Among 10 crystals of three elements, a crystal with a mean nearest-neighbour distance of 2.0816 Å, within 0.0400 Å, is sought. Candidates are calculated one after the other with RPBE in the unnamed plane-wave code.

The table below lists the known mean atomic mass of each candidate.

```
candidate  structure  mean atomic mass (u)
NbBC2         P6_3mc                    32
CaSO4          F-43m                    23
CrCo2Si      Heusler                    49
TaMnZn          Ama2                   100
NbV2C3         P-3m1                    38
MnZnW           Ama2                   101
TaBC2         P6_3mc                    54
NiPt2Ru       P4/mmm                   137
CdHg3Te4       P-43m                   153
Ti2NiRu       P4/mmm                    64
```

Earlier results for crystals of three elements show that those with a higher mean atomic mass mostly have a larger mean nearest-neighbour distance. This trend is used to guide the choice of candidates.

A first calculation was made for CaSO4, giving 1.6176 Å. To bring the result up, a candidate with a higher mean atomic mass is needed. The next calculation is for Ti2NiRu, with a mean atomic mass of 64 u, and gives 2.6536 Å. A straight line through the last two results puts the target at a mean atomic mass of about 41 u. Of the remaining candidates, NbV2C3 comes nearest (38 u), and it gave 2.1342 Å. Drawing a straight line through the last two results gives a mean atomic mass of about 35 u for the target. Among those left, NbBC2 (32 u) is nearest, and it yielded 1.7811 Å. At this stage the search is considered complete, with no crystal found. The results so far, read together with the search rule, point to a mean atomic mass between 32 u and 38 u. No untried candidate is located in that range. Of all the results, the one for NbV2C3 came closest, at 2.1342 Å. The total effort amounted to four runs.